The question here is at which biaxial strain in the (001) plane the in-plane stress of TiW2 (Cmmm) reaches -3.45 GPa, within 0.70 GPa, and we answer it with EAM calculations in LAMMPS 22 Jul 2025. Runs are only possible at the following settings: -1.5, -0.75, +0.75 and +1.5 %.

At +0.75 %, the first calculation yields 3.12 GPa. Our current value is too high. Physics points the way here: more stretching needs more tensile stress. Following that, we moved to -0.75 % and obtained -3.35 GPa. This lies within the tolerance of the target, so the search ends here, after two runs.